## Searching crystals of three elements for a target mean nearest-neighbour distance

Which of 10 crystals of three elements has a mean nearest-neighbour distance of 1.9920 Å, within 0.0300 Å? Candidates are calculated one at a time with PBEsol using ABINIT. The table below gives the known mean atomic mass of every candidate.

| candidate | mean atomic mass (u) |
|---|---|
| ZnAl2O4 (spinel) | 26.19 |
| TiTaAl6 (P4/mmm) | 48.84 |
| B3AsN4 (P-43m) | 20.42 |
| SnSiO4 (P2_12_12) | 35.13 |
| TiAgIr2 (P4/mmm) | 135.04 |
| YAl5N6 (P4/mmm) | 25.65 |
| Na2TeO4 (Cmcm) | 33.94 |
| Tl3SbS3 (R3m) | 118.73 |
| HfTi3N4 (P4/mmm) | 47.26 |
| HfSnO4 (P-4m2) | 60.20 |

The choice of candidate relies on earlier results for crystals of three elements. In those results, the mean nearest-neighbour distance is mostly larger where the mean atomic mass is higher.

1. The first candidate is ZnAl2O4. Its mean nearest-neighbour distance comes out as 1.9187 Å.
2. This is too low. So a crystal with a higher mean atomic mass is next: Na2TeO4, with 33.94 u. It gives 1.9725 Å.

This matches the target of 1.9920 Å within the tolerance. The search ends with this crystal.